# Searching crystals of space group Cm for a given minimum direct gap

Which of 12 crystals of space group Cm has a minimum direct gap of 1.28 eV, within 0.05 eV? To answer this, the candidates are calculated one at a time with r2SCAN+D3(BJ) in the unnamed plane-wave code.

Below, the volume per atom of each candidate is given. All values stem from earlier calculations.

| candidate | volume per atom (Å³) |
|---|---|
| AlGa2In3Se3S3 | 25.37 |
| GaInSbAs | 28.21 |
| In3TeSeS | 31.23 |
| Mo3TeSeS4 | 19.67 |
| Li3AlGa2Se3S3 | 17.27 |
| GaInAsP | 23.83 |
| In4AsP3 | 26.05 |
| WMoO4 | 11.31 |
| Sn4Se5S3 | 25.11 |
| BiSb5Te9 | 33.14 |
| AlGa2In3P6 | 22.64 |
| W2Mo3Se7S3 | 19.76 |

The choice is guided by earlier results. For crystals of space group Cm, those with a larger volume per atom mostly show a smaller minimum direct gap.

The search starts with GaInSbAs. It gives 0.19 eV. This is too low. So the next candidate should have a smaller volume per atom. It is Li3AlGa2Se3S3, with a volume per atom of 17.27 Å³. It gives 1.51 eV. A straight line through the last two results puts the target at a volume per atom of about 19.18 Å³. Of the candidates left, Mo3TeSeS4 comes nearest, at 19.67 Å³. It gives 1.50 eV. Since this is too high, AlGa2In3P6 is chosen next. Its volume per atom, 22.64 Å³, is larger. It gives 1.55 eV. For AlGa2In3P6, the value moved away from the target, against the rule. The volume per atom alone does not decide the result. The search continues. Since the value is too high, we look for a larger volume per atom. AlGa2In3Se3S3, at 25.37 Å³, gives 1.28 eV. The value is close enough to 1.28 eV. This crystal is therefore the answer.